Problem: 9 single layers are candidates for an ionisation energy of 5.44 eV, within 0.03 eV. We calculate them one by one with BLYP in Quantum ESPRESSO 7.5. All crystal structures had first been relaxed with PBEsol. From earlier calculations, the candidates have the following values of band gap.

| candidate | band gap (eV) |
|---|---|
| WS2 | 1.943 |
| MoS2 | 1.799 |
| GeSnO2 | 2.760 |
| Sc2Te2Se | 0.211 |
| SnO | 2.722 |
| As2Te2Se | 0.888 |
| GeO | 2.891 |
| Bi2Te2Se | 0.948 |
| Sb2Te2Se | 0.732 |

Earlier results for single layers show that a larger band gap mostly goes with a higher ionisation energy. This guides the choice.

Candidate 1 is Sc2Te2Se, which gives 4.87 eV. Since the value is too low, WS2 follows, its band gap being larger at 1.943 eV. It yields 5.45 eV. This is the one looked for. It agrees with 5.44 eV within the tolerance.